**Band gap of ZnHgSeS (P3m1) and the thickness of a film with (11-20) faces required for a given value**

At what thickness of a film with (11-20) faces does the band gap of ZnHgSeS (P3m1) reach 2.9 eV, within 0.1 eV? Calculations with HSE06 in the unnamed plane-wave code are used to answer this. Structural relaxation had been carried out earlier with PBEsol. Runs can be performed only at 4, 6.1, 8.1 and 10.1 Å.

At 6.1 Å, the starting point, the result is 2.5 eV.

Since the result is too low and its trend with the setting is not yet known, a further run follows at 8.1 Å, with 2.2 eV.

The last step went the wrong way, so the next run is at 4 Å, on the other side. It gives 2.9 eV.

The result meets the target within the tolerance, and the search stops here, after three runs.